# Crystals of space group R-3m that contain zinc screened for a target density

Out of 12 crystals of space group R-3m that contain zinc, one with a density of 6.95 g/cm³ is wanted, within 0.10 g/cm³. The density of each candidate is calculated separately, with PBE in the unnamed plane-wave code.

Each candidate's mean atomic mass is already available and is shown in the table below.

```
candidate  mean atomic mass (u)
Mg2Zn3O5                  32.47
Zn                        65.38
CaZnC2N2                  26.25
ZnC2                      29.80
Zn3H2                     39.63
ZnSn3N2                   74.92
KZn2                      56.62
Zn3Se2                    70.82
Zn2S3                     45.39
Zn4As3O                   62.79
Mg2Zn3O                   43.46
ZnSn2N2                   66.16
```

Since earlier results for crystals of space group R-3m that contain zinc mostly pair a higher mean atomic mass with a higher density, the mean atomic mass of each candidate serves as a guide to its density.

Starting with Zn3H2, the calculated density is 4.95 g/cm³.

The result is below the target. We therefore move to a crystal with a higher mean atomic mass, namely Zn (65.38 u), which gives 6.99 g/cm³.

The result lies within the tolerance, which makes this the crystal the search set out to find.